This section describes how I searched 12 crystals of space group Fd-3m for a density of 3.0 g/cm³ (within 0.3 g/cm³), computing the density for each candidate in turn with r2SCAN in GPAW 26.7.0.

The mean atomic mass of each candidate is already known and is listed in the following table.

```
candidate,mean atomic mass (u)
ZnAg,86.62
KAlO2,24.52
SiS2,30.74
LiZn,36.16
GeO2,34.88
RbAlO2,36.11
Ni3S4,43.47
CsAlO2,47.97
SiSe2,62.01
La2Ti2O7,44.14
Cu2O,47.70
Ru2Bi2O7,66.55
```

To choose among the candidates, I relied on earlier results for crystals of space group Fd-3m: in these, the density is mostly higher where the mean atomic mass is higher. Starting with KAlO2, I obtain 2.5 g/cm³. Because this is too low, I picked SiS2 next, with a higher mean atomic mass (30.74 u). The calculation yields 1.3 g/cm³. The result of SiS2 departs from the expected trend and moves away from the target, so more than the mean atomic mass is involved. The search went on. To raise the result, I turned to Ni3S4, which has a higher mean atomic mass of 43.47 u. Its result is 4.9 g/cm³. A linear estimate from the last two points gives a mean atomic mass of about 36.75 u, so I chose LiZn, whose mean atomic mass of 36.16 u is the nearest among the remaining candidates. This gives 4.2 g/cm³. The value is above the target. Moving to a lower mean atomic mass, I calculated GeO2, whose mean atomic mass is 34.88 u, and found 2.8 g/cm³. The search therefore ends here, with this crystal as the one sought.